This search looks for the pressure that brings the c-axis product of resistivity and mean free path of FeNiPt2 (P4/mmm) to 9.10 ×10⁻¹⁶ Ω m² within 0.03 ×10⁻¹⁶ Ω m². All runs use PBE in VASP. We can run the calculations at 0, 1.5, 3 and 4.5 GPa, and at no other settings.

At 4.5 GPa, the first result is 8.85 ×10⁻¹⁶ Ω m². Too low at the extreme setting means the remaining settings are all on one side. The next run uses 3 GPa and returns 9.01 ×10⁻¹⁶ Ω m². Next, 1.5 GPa is chosen as the setting nearest to 2.2 GPa, where a straight line through the last two runs meets the target. It gives 9.17 ×10⁻¹⁶ Ω m². No available setting gives a result within the tolerance. The target 9.10 ×10⁻¹⁶ Ω m² falls between the results for 1.5 GPa and 3 GPa, two neighbours, and 1.5 GPa comes closest at 9.17 ×10⁻¹⁶ Ω m². Interpolating in a straight line gives about 2.2 GPa.